The electron affinity of TiO2 (Pnma) was to be brought to 4.214 eV, within 0.010 eV, by choosing the thickness of a film with (001) faces. Each run used PBEsol in VASP. Runs were possible only at 4.5, 9, 13.5 and 18.1 Å.

Run 1 was made at 13.5 Å and gave 4.019 eV.

Since the result was too low and the direction was not yet known, a run at 4.5 Å was added. It returned 4.209 eV.

This was close enough to 4.214 eV to end the search. In total it took two runs.